### Tuning the mean nearest-neighbour distance of LiAgSb2F12 (R-3m) by pressure

Calculations with PBE in SIESTA 5.4.2 are used to find at which pressure the mean nearest-neighbour distance of LiAgSb2F12 (R-3m) equals 1.91 Å, within 0.01 Å. Calculations are available only at 0, 2.5, 5, 7.5 and 10 GPa.

Starting at 0 GPa, the result is 1.98 Å. The value found up to this point is too high. Pressure usually brings the atoms closer together, so the search moves to 2.5 GPa, where the result is 1.97 Å.

That moved toward the target without reaching it. The next run goes further, to 5 GPa, and gives 1.95 Å. Drawing a straight line through the last two results puts the target near 10.0 GPa. The run is made at 10 GPa, the nearest available setting, and gives 1.91 Å. The search ends at 10 GPa, where the value of 1.91 Å meets the target, after four runs.

Each of the runs described so far appears in the table below, in the order in which it was carried out.

\begin{tabular}{lr}
\hline
pressure (GPa) & mean nearest-neighbour distance (Å) \\
\hline
0 & 1.98 \\
2.5 & 1.97 \\
5 & 1.95 \\
10 & 1.91 \\
\hline
\end{tabular}